To identify which of 11 crystals of space group Cm had a mean nearest-neighbour distance of 2.22 Å within 0.03 Å, the candidates were calculated individually with PET-OMAD-S in UPET.

For all candidates, the mean atomic mass was available beforehand. The values are listed below.

| candidate | mean atomic mass (u) |
|---|---|
| Al3B3Sb2N4 | 34 |
| HfNb5C3N3 | 60 |
| Mg2Cd2Se3S | 68 |
| GaIn3P4 | 67 |
| TaWMo3 | 131 |
| Ge7Sn3C2 | 74 |
| AlGa3B2N6 | 28 |
| TaNb3VN5 | 58 |
| Cd2SeS | 84 |
| AlGaInAs3 | 73 |
| Sn4Se3S5 | 73 |

In earlier results for crystals of space group Cm, crystals whose mean atomic mass was higher mostly also had a larger mean nearest-neighbour distance. Candidates were chosen with this in mind. For TaWMo3, the first candidate, the calculated mean nearest-neighbour distance was 2.72 Å. Being too high, the result led to the choice of Cd2SeS, a crystal with a lower mean atomic mass of 84 u, which yielded 2.55 Å. As the value exceeded the target, the next candidate was TaNb3VN5, whose mean atomic mass was lower at 58 u. The result was 2.15 Å. A linear estimate based on the last two results gave a mean atomic mass of about 63 u. The candidate HfNb5C3N3, with 60 u, was closest and resulted in 2.18 Å. The value lay below the target, so the search moved to a higher mean atomic mass. For GaIn3P4, with 67 u, the calculation gave 2.45 Å. The search, which comprised five runs in total, did not produce the wanted crystal. Its guiding rule and the results obtained up to that point required a mean atomic mass from 60 u to 67 u, and no remaining candidate met this condition. The nearest result, 2.18 Å, belonged to HfNb5C3N3.